This workflow searches for the biaxial strain in the (001) plane that brings the volume per atom of TiCrCN (Cm) to 9.285 Å³ (tolerance 0.020 Å³). Each run is a PBEsol calculation in Quantum ESPRESSO 7.5. No intermediate settings are available, as runs are limited to 0, +1.2, +2.4 and +3.6 %.

A first calculation at 0 % returns 8.967 Å³. Because stretching a crystal usually gives it more volume and the current value is too low, the workflow selects +1.2 % as the next setting. It returns 9.121 Å³. The last two runs, joined by a straight line, point to about +2.5 %. Running at the nearest available setting, +2.4 %, gives 9.275 Å³. With this value inside the tolerance, the workflow finishes.